Search among crystals of four elements for a given formation energy

I am looking for a crystal among 15 crystals of four elements whose formation energy is -2.37 eV/atom, give or take 0.10 eV/atom. Each candidate is calculated separately with PBE in VASP 6.6.1. Known values of the mean atomic mass for all candidates:

```json
[
  {"candidate": "Tm2Al6NiSi4 (R-3m)", "mean atomic mass (u)": 51.6},
  {"candidate": "MnAlNiSn (F-43m)", "mean atomic mass (u)": 64.8},
  {"candidate": "GaInSbN (Cm)", "mean atomic mass (u)": 80.1},
  {"candidate": "TiW2Si2C5 (R3m)", "mean atomic mass (u)": 53.2},
  {"candidate": "Sn6Te3Se2S (C2/m)", "mean atomic mass (u)": 107.1},
  {"candidate": "Hf2SiSnO8 (Pmm2)", "mean atomic mass (u)": 52.6},
  {"candidate": "Na2ZrMoO6 (R3)", "mean atomic mass (u)": 32.9},
  {"candidate": "Zr3Fe3Si10Ge2 (P2)", "mean atomic mass (u)": 48.2},
  {"candidate": "Cs4VBiCl12 (P-3m1)", "mean atomic mass (u)": 67.6},
  {"candidate": "LiMg6InO8 (P4/mmm)", "mean atomic mass (u)": 24.7},
  {"candidate": "TiSnPb2O6 (Pmm2)", "mean atomic mass (u)": 67.7},
  {"candidate": "YAl4Ga4Ni4 (I4/mmm)", "mean atomic mass (u)": 54.7},
  {"candidate": "Ba2H3Se6N (P-62m)", "mean atomic mass (u)": 63.8},
  {"candidate": "BaTi2SnO6 (I4mm)", "mean atomic mass (u)": 44.8},
  {"candidate": "SrCaGe2O6 (P4/mmm)", "mean atomic mass (u)": 36.9}
]
```

I picked the candidate using earlier results for crystals of four elements, where the formation energy is mostly higher when the mean atomic mass is higher.

First run: GaInSbN, giving 0.38 eV/atom.

The value lies above the target, which points to a lower mean atomic mass. The next candidate is SrCaGe2O6, with 36.9 u, and it yields -2.17 eV/atom.

From the last two runs, a straight line reaches the target at a mean atomic mass of about 33.5 u. I took Na2ZrMoO6 (32.9 u), the nearest one left, and got -2.41 eV/atom.

This is the crystal I was looking for, so the search ends here.